I searched 11 crystals that contain chromium for a band gap of 1.96 eV, allowing 0.20 eV either way, calculating one candidate at a time with HSEsol in the unnamed plane-wave code. All structures come from an earlier relaxation with PBEsol, and I used them as they were.

Here are the candidates with their mean atomic mass, which I had before the search.

```
candidate	structure	mean atomic mass (u)
Cr2CdS4	spinel	49.2
CrMo3N4	P-3m1	49.5
Cr2CoO4	spinel	32.4
ZrCrN2	P-3m1	42.8
V8Cr	I4/mmm	51.1
NaLiCr2F8	Immm	23.8
MnCr2O4	spinel	31.8
Hf3Nb2Cr3N8	Pm	61.8
NaCrF4	Cmmm	25.2
CrWN2	P3m1	66.0
Cs3Ti2CrF12	Amm2	43.0
```

The choice of candidates follows earlier results for crystals that contain chromium: there, those whose mean atomic mass is higher mostly have a band gap that is smaller.

The search began with ZrCrN2, which gave a band gap of 0.00 eV.

Too low. I picked MnCr2O4 next, with a lower mean atomic mass of 31.8 u, and obtained 3.61 eV.

From a linear estimate through the last two results, the target lies near a mean atomic mass of 36.8 u. The closest remaining candidate is Cr2CoO4, at 32.4 u. It gave 3.58 eV.

After three runs, I stopped the search without a match. Judging from the results so far and the rule that guided the search, the wanted crystal should have a mean atomic mass between 32.4 u and 42.8 u, but none of the untried candidates lies in that range. The closest result was that of Cr2CoO4, at 3.58 eV.